Which of these 12 films with (001) faces has an ionisation energy of 6.27 eV, to within 0.10 eV? To find out, we calculate the ionisation energy for one candidate at a time, using HSE06 in VASP 6.6.1. The crystal structures used here were relaxed beforehand with a different method, PBEsol. Here are the candidates together with their band gaps, taken from earlier calculations.

| candidate | crystal structure | film | band gap (eV) |
|---|---|---|---|
| HfTiO4(001) | P2/c | 7.6 Å | 3.800 |
| ZrO2(001) | P4_2/mnm | 9.7 Å | 5.406 |
| SiGeN2O(001) | P2_1 | 9.6 Å | 4.160 |
| PbTe(001) | – | 10 Å, Pb at the surface | 1.224 |
| PdPtTe4(001) | P2_1/c | 6.6 Å | 0.554 |
| ZrGeO4(001) | I4_1/a | 7.9 Å | 5.627 |
| ZrHfO4(001) | – | 7 Å, O at the surface | 5.203 |
| AlInSi2O7(001) | – | 9 Å, In at the surface | 3.532 |
| CrF2(001) | P2_1/c | 11.8 Å | 1.383 |
| Os3Se4S2(001) | – | 9 Å, S at the surface | 0.848 |
| Ag2Te(001) | P2_1/c | 3.8 Å | 0.484 |
| LiGaO2(001) | I4_1/amd | 4.3 Å | 2.576 |

Earlier results for films with (001) faces show that those with a larger band gap mostly have a higher ionisation energy as well. We can use this to guide our choice among the candidates.

Our first choice is HfTiO4(001), and the calculation gives 7.03 eV. The result is above the target. Moving to a smaller band gap leads to LiGaO2(001), whose band gap is 2.576 eV. The calculation gives 6.87 eV. Since the value exceeds the target, the next candidate should have a smaller band gap. The calculation for CrF2(001), whose band gap is 1.383 eV, gives 4.89 eV. The search has now run its course without finding the crystal it was looking for. Based on the results and the rule we followed, the band gap of that crystal should lie between 1.383 eV and 2.576 eV. The remaining candidates all lie outside this range. For reference, the closest result was that of LiGaO2(001), at 6.87 eV.